Which share of Li replaced by Na gives Li4VInO6 (Cm) a lattice parameter a of 5.867 Å, within 0.040 Å? To find out, we calculate the lattice parameter a with PBE+U in SIESTA at several settings. The choice is restricted to 0, 25, 50, 75 and 100 %, since these are the only settings at which a run can be made.

Starting at 100 %, we find 6.542 Å. An extreme setting was used first, and it produced a value above what we want. The search can only go one way from there. The next run, with 75 %, gives 6.326 Å. By a straight-line estimate from the two latest runs, we need about 22 %. The closest setting is 25 %, which gives 5.843 Å. This is within the tolerance, and the search ends here after three runs.